### Targeting a given minimum direct gap within elemental crystals

Target: a minimum direct gap of 2.0 eV within 0.2 eV, among 8 elemental crystals. Each candidate was calculated individually with PBEsol using the unnamed plane-wave code.

The table below lists the volume per atom of each candidate as known from earlier calculations.

```
candidate	structure	volume per atom (Å³)
B	I4_132	12.4
S	P3_221	24.0
Si	Cmcm	21.6
Se	P3_121	24.1
C	diamond	5.6
C	Cmcm	6.1
C	R-3	5.5
Si	diamond	20.1
```

Earlier results for elemental crystals show that those with a larger volume per atom mostly have a smaller minimum direct gap. This trend guided the choice of candidates.

The first candidate is C (R-3), with a minimum direct gap of 4.7 eV. Too high. Moving to a larger volume per atom, the next candidate is Si (diamond) (20.1 Å³), which yields 2.5 eV. The linear estimate from the last two results is a volume per atom of about 23.4 Å³. The closest remaining candidate is S, with 24.0 Å³, and it yields 1.9 eV. This crystal is the one sought, and the search ends after three runs.